Calculations with PBE in VASP 6.6.1 are used to identify which of 13 films that contain copper has a work function of 3.992 eV, within 0.080 eV. The candidates are treated one at a time. Values of the mean nearest-neighbour distance, known from earlier calculations, are tabulated below for all candidates.

| candidate | crystal structure | film | mean nearest-neighbour distance (Å) |
|---|---|---|---|
| TiCuGe(100) | Cmcm | 7.5 Å | 2.505 |
| AlCu4(0001) | R-3m | 10.4 Å | 2.560 |
| Zn3CuO4(10-10) | – | 11 Å, Cu at the surface | 1.939 |
| Co3NiCu(010) | Imm2 | 3.5 Å | 2.381 |
| FeNiCuO3(001) | – | 13 Å, Cu at the surface | 2.057 |
| TiCoCu2(110) | Pmmm | 8.7 Å | 2.410 |
| Ni3Cu3Pd2(111) | – | 8 Å, Cu at the surface | 2.548 |
| MgZn2CuO4(010) | – | 8 Å, Cu at the surface | 1.887 |
| Al2CuAg2(001) | Immm | 20.4 Å | 2.668 |
| Hf4CuAu(100) | C2/m | 11.4 Å | 2.840 |
| TiCu(100) | P4/nmm | 4.7 Å | 2.586 |
| Al2CoCuRu2(100) | Cmmm | 6.2 Å | 2.508 |
| CoCuSi2(100) | Pmn2_1 | 12.0 Å | 2.274 |

Among films that contain copper, a larger mean nearest-neighbour distance has mostly gone with a smaller work function in earlier results, and the search makes use of this.

Starting with CoCuSi2(100), the calculation gives a work function of 4.699 eV. Since the value is too high, a candidate with a larger mean nearest-neighbour distance follows, namely AlCu4(0001) with 2.560 Å. The calculation gives 4.765 eV. Against the rule of thumb, AlCu4(0001) lies further from the target than the previous candidate. The mean nearest-neighbour distance alone therefore does not determine the result, and the search proceeds. As the value exceeds the target, the next candidate is chosen with a larger mean nearest-neighbour distance. This is Hf4CuAu(100) (2.840 Å), which yields 3.996 eV. The result matches the target of 3.992 eV, so this is the crystal that was looked for.